For Ba2ScNbO6 (P4/mmm), the task is to find the share of Ba replaced by Sr at which the mean nearest-neighbour distance comes to 2.180 Å, give or take 0.002 Å. The runs were done with MACE-MPA-0 in MACE 0.3.16. Keep in mind that we can only run the calculations at 0, 25, 50, 75 and 100 %, so the answer has to be one of those settings.

I started at 25 %, which gives 2.190 Å. Too high so far. To see which way the value moves, a second run was made at 75 %, with the result 2.169 Å.

A linear estimate from the last two runs suggests 49 %. I ran the nearest available setting, 50 %, and got 2.181 Å. This is close enough to the target of 2.180 Å, and the search ends after three runs.